We had 10 crystals of three elements and wanted one with a bulk modulus of 66.65 GPa, give or take 5.00 GPa. Each candidate took its own rVV10 calculation in VASP, one after the other. Earlier calculations had already given us the mean nearest-neighbour distance of all the candidates. They are listed here.

```
candidate                  mean nearest-neighbour distance (Å)
GePbO2 (P4/nmm)                                          2.242
AsPTe3 (C2/m)                                            2.843
Hf2SeS3 (Cm)                                             2.585
CdSnS2 (P4/mmm)                                          2.855
Pb3I5Br (P3m1)                                           3.242
BaTiO3 (cubic perovskite)                                2.185
GePbC2 (P-6m2)                                           2.058
GeSnSe2 (P4/mmm)                                         2.976
NiH2O2 (P-3m1)                                           1.201
PbZrO3 (cubic perovskite)                                2.272
```

For crystals of three elements, earlier results suggested that when the mean nearest-neighbour distance was larger, the bulk modulus was mostly lower. That steered the choice.

The search began with GePbC2, at 55.64 GPa.

It was too low, so we went for a crystal with a smaller mean nearest-neighbour distance. That was NiH2O2, at 1.201 Å, and it came out at 67.21 GPa.

That matched 66.65 GPa, which made this the crystal we had been after.